An ionisation energy of 4.72 eV is wanted, within 0.09 eV. The candidates are 11 sheets that contain bismuth. Each is calculated in turn, with LDA in GPAW 26.7.0. The crystal structures were relaxed beforehand with PBE+D3(BJ). This is a different method. Earlier work provides band gap for each candidate, as listed in the following table.

```
candidate,form,band gap (eV)
MnBi2Te4,"parallel, Te over Te",0.29
Bi2Sb4Te6Se3,2 layers,0.45
BiBr3,single layer,2.84
Bi4Se5S,2 layers,0.40
BiSbTe3,"turned 180°, Te over Te",0.57
BiSbSe3,"parallel, Se over Se",0.40
Bi2Se3,3 layers,0.35
BiSbTeSe2,"parallel, Se over Te",0.47
BiSbI6,2 layers,2.03
BiAsN2F2,2 layers,2.17
BiClO,single layer,2.55
```

Earlier results for sheets that contain bismuth show that those with a larger band gap mostly have a higher ionisation energy. This is used to guide the choice. The search begins with Bi4Se5S. It gives 5.83 eV. Too high a value is found. Next comes MnBi2Te4, whose band gap is smaller, at 0.29 eV. The result is 4.78 eV. This crystal meets the requirement. The search is finished after two runs.